Here it is shown how the biaxial strain in the (0001) plane can be found at which the volume per atom of Ga3AsN2 (P3m1) equals 14.96 Å³ to within 0.02 Å³. Each run is a calculation with PET-OMat-S in UPET. The choice of settings is limited, since a run can be set up only at -1, -0.5, 0, +0.5 and +1 %.

First, the calculation is run at +1 %, giving 15.42 Å³. A value that is too high has been obtained. As stretching a crystal usually gives it more volume, the next run is made at 0 %. This run yields 15.16 Å³. A straight line through the last two runs reaches the target at about -0.77 %. The nearest setting available is -1 %, where 14.97 Å³ is obtained. This is within the tolerance, so the search is complete.

In the following table, the runs are shown in the sequence in which they were made.

```
strain (%),volume per atom (Å³)
1,15.42
0,15.16
-1,14.97
```